The question is which biaxial strain in the (100) plane brings the mean nearest-neighbour distance of Ba3ZrTi2O9 (Cmm2) to 2.1160 Å, within 0.0006 Å. Runs with PET-MAD-S 1.6 in UPET are used to find it. Only the settings -0.8, 0, +0.8 and +1.6 % are accessible in the calculations.

Starting at +1.6 %, the calculation returns 2.1189 Å. It is known that stretching a crystal usually moves its atoms apart. With the current value too high, this fixes the side on which the next setting lies. The run at 0 % gave 2.1118 Å.

A linear estimate puts the target at roughly +0.95 %. The nearest setting, +0.8 %, gives 2.1162 Å. The run at +0.8 % gives 2.1162 Å, which meets the target. In total, three runs were needed.